### Screening sheets that contain molybdenum by minimum direct gap

Which of 8 sheets that contain molybdenum has a minimum direct gap of 1.761 eV, within 0.040 eV? We calculate the minimum direct gap one candidate at a time with vdW-DF-cx in SIESTA.

Earlier calculations give the mean nearest-neighbour distance for each candidate, as the table lists.

```json
[
  {"candidate": "MoTe2", "form": "single layer", "mean nearest-neighbour distance (Å)": 2.74},
  {"candidate": "WMoTe2S2", "form": "single layer", "mean nearest-neighbour distance (Å)": 2.53},
  {"candidate": "MoO3", "form": "single layer", "mean nearest-neighbour distance (Å)": 1.78},
  {"candidate": "MoTeS", "form": "single layer", "mean nearest-neighbour distance (Å)": 2.54},
  {"candidate": "MoS2", "form": "parallel, S over S", "mean nearest-neighbour distance (Å)": 2.41},
  {"candidate": "ZrMo2O8", "form": "2 layers", "mean nearest-neighbour distance (Å)": 1.80},
  {"candidate": "WMoS4", "form": "2 layers", "mean nearest-neighbour distance (Å)": 2.41},
  {"candidate": "MoTeSe", "form": "single layer", "mean nearest-neighbour distance (Å)": 2.62}
]
```

The choice follows a trend from earlier results for sheets that contain molybdenum: where the mean nearest-neighbour distance is larger, the minimum direct gap is mostly smaller. For MoTe2, the first candidate, we get 1.109 eV. Too low. We therefore turn to MoS2, whose mean nearest-neighbour distance is smaller at 2.41 Å, and obtain 1.780 eV. This crystal meets the criterion, and the search closes.